Matching a target electron affinity within films that contain silicon

We screened 11 films that contain silicon for an electron affinity of 3.41 eV, within 0.09 eV, by calculating one candidate at a time with PBE in Quantum ESPRESSO.

The following table lists the candidates together with their band gap, taken from earlier calculations.

| candidate | crystal structure | film | band gap (eV) |
|---|---|---|---|
| TiSiC2(10-10) | P6_3mc | 14.0 Å | 0.505 |
| Sc2Si2O7(110) | C2/m | 10.3 Å | 4.088 |
| ZrSiO4(110) | I4_1/amd | 9.4 Å | 4.194 |
| K2SiBrF5(110) | – | 12 Å, Br at the surface | 1.615 |
| Si2P2O(010) | Cmc2_1 | 12.7 Å | 1.037 |
| K2SiHF5(110) | – | 12 Å, H at the surface | 4.738 |
| Ti2SiTe6(010) | C2/m | 3.6 Å | 0.482 |
| SiGeSn2(001) | C2/m | 15.0 Å, H-capped | 0.235 |
| SiSn(100) | Pmm2 | 6.4 Å, H-capped | 1.318 |
| HfSiO4(001) | I4_1/a | 7.9 Å | 4.685 |
| SnSiO4(100) | Pmn2_1 | 6.0 Å | 1.286 |

Previous results on films that contain silicon showed the band gap and the electron affinity mostly moving in opposite directions, those with a larger band gap having a smaller electron affinity. This guided the search.

For Ti2SiTe6(010), calculated first, the electron affinity came out as 4.70 eV.

The value lay above the target, and the search moved to a larger band gap. The candidate K2SiBrF5(110), with a band gap of 1.615 eV, gave 2.46 eV.

Drawing a straight line through the last two results gave an estimated band gap of about 1.134 eV. The closest remaining candidate was Si2P2O(010), with 1.037 eV, which gave 4.19 eV.

A straight line through the last two results placed the target at a band gap of about 1.298 eV. Of the remaining candidates, SnSiO4(100) came closest, with 1.286 eV, and gave 6.21 eV.

The value for SnSiO4(100) did not follow the rule of thumb and lay further from the target. The band gap alone thus did not decide the outcome, and the search proceeded. To lower the result, we selected SiSn(100), whose band gap of 1.318 eV was larger, and obtained 3.40 eV.

This crystal was accordingly the one sought, and no further candidates were examined after five runs.